Using VASP 6.6.1 with LDA, the mean nearest-neighbour distance is calculated for one of 10 crystals of three elements after another, until one comes within 0.0300 Å of 2.0577 Å.

For every candidate, the mean atomic mass is known in advance. Here it is:

```
candidate         mean atomic mass (u)
InAuSe2 (P3m1)                   117.4
GaIn2N3 (P3m1)                    56.9
Ta6CN2 (P-31m)                   125.1
Al3InAs4 (Pmm2)                   61.9
SnSeS (I4_1md)                    76.6
Al2CoO4 (spinel)                  25.3
Zr2HfS6 (P-3m1)                   61.5
TaNbAs2 (Imm2)                   105.9
V2AlO4 (spinel)                   27.6
NbVC (P3m1)                       52.0
```

Among crystals of three elements, a higher mean atomic mass has mostly gone with a larger mean nearest-neighbour distance in earlier results. That is a useful guide for picking the next candidate. Starting with Zr2HfS6, the calculation gives 2.5169 Å. Since the result is above the target, a crystal with a lower mean atomic mass comes next. Al2CoO4, at 25.3 u, gives 1.9030 Å. A linear estimate based on the last two results gives a mean atomic mass of about 34.4 u. Since V2AlO4 is nearest among those left, at 27.6 u, it is calculated next and gives 1.8162 Å. This does not follow the rule of thumb: V2AlO4 moves away from the target. Other factors besides the mean atomic mass play a part, so more candidates are tried. To bring the value up, a crystal with a higher mean atomic mass is needed. GaIn2N3, with a mean atomic mass of 56.9 u, gives 2.0279 Å. That is close enough to 2.0577 Å, which makes this the crystal the search was after.